Among 16 crystals of two elements, which one comes to a density of 14.4 g/cm³, within 0.4 g/cm³? To find out, LDA calculations are run in VASP, one crystal at a time. The table below gives the known mean atomic mass of each candidate.

\begin{tabular}{lrr}
\hline
candidate & structure & mean atomic mass (u) \\
\hline
SrAu5 & P6/mmm & 178.75 \\
CuO & P4\_2/mnm & 39.77 \\
MgF2 & fluorite & 20.77 \\
CoO & rock salt & 37.47 \\
Nb3Ge & Cu3Au type & 87.84 \\
NbRe2 & CdI2 type & 155.11 \\
GePb9 & R3m & 193.74 \\
Zr3Au & Pm-3n & 117.66 \\
Nb2O5 & C2/m & 37.97 \\
LaSn3 & Cu3Au type & 123.76 \\
CdTe & wurtzite & 120.00 \\
TaCo & WC type & 119.94 \\
Ag3Au & Cmmm & 130.15 \\
Fe4C & Pm-3m & 47.08 \\
CuRh & Cmmm & 83.23 \\
ZrAu & CsCl type & 144.10 \\
\hline
\end{tabular}

In previous results for crystals of two elements, the density is mostly higher when the mean atomic mass is higher. That trend guides which candidate to try.

1. The first candidate is Nb2O5, with a density of 4.5 g/cm³.
2. The value falls short, so the next choice is SrAu5, with a higher mean atomic mass of 178.75 u. It comes out at 14.7 g/cm³.

So this crystal meets the target 14.4 g/cm³, and no further candidates need to be checked.